Finding the pressure that gives Hf3SnO8 (P-43m) a set lattice parameter a

We sought the pressure at which the lattice parameter a of Hf3SnO8 (P-43m) reached 4.985 Å to within 0.006 Å, using LDA calculations in VASP. Runs were possible only at 0, 2.5, 5 and 10 GPa.

A first run at 0 GPa gave 5.034 Å. The result so far was too high. It is known that pressure usually shortens the lattice parameters, so 2.5 GPa was chosen next and gave 5.018 Å. Following a straight line through the previous two runs to about 7.7 GPa, we ran at the nearest setting, 10 GPa, and obtained 4.973 Å. With the target between the values at 2.5 GPa and 10 GPa, the next choice was 5 GPa. This gave 5.002 Å. No setting met the tolerance. The target of 4.985 Å lay between the results for 5 GPa and 10 GPa, which are neighbouring settings, but neither was close enough. The closest was 10 GPa, at 4.973 Å, and a straight line between the two results reached the target at about 7.9 GPa.